**The volume per atom needed for a chosen pressure in Lu (Pm-3m)**

For Lu (Pm-3m), which volume per atom brings the pressure to -1.4 GPa, within 0.5 GPa? We calculate it with LDA, using the unnamed code. The available runs are at 24.993, 26.129, 29.537, 31.809 and 32.855 Å³ only.

At 31.809 Å³ the result is -3.2 GPa. So far the result is too low. The physics helps here: a smaller volume means a higher pressure. Following that, we run 26.129 Å³ and obtain 3.3 GPa. A linear estimate through the last two runs points to about 30.2 Å³. We run the nearest setting, 29.537 Å³, and obtain -1.2 GPa. That is inside the tolerance. No further runs are needed.